# Worked example: the biaxial strain in its plane at which W2MoSe2S4 (single layer) reaches a given minimum direct gap

Here the biaxial strain in its plane is varied until the minimum direct gap of W2MoSe2S4 (single layer) lies within 0.01 eV of 1.92 eV. Every run uses PBEsol and the program VASP. Only the settings -3, -1.5, 0, +1.5 and +3 % can be computed. Intermediate values are not available.

A first calculation at +1.5 % yields 1.61 eV.

The result falls short of the target, and one run gives no sense of direction, so the next trial is at -1.5 %. It returns 1.92 eV. This meets the target of 1.92 eV within the tolerance, and the search ends after two runs.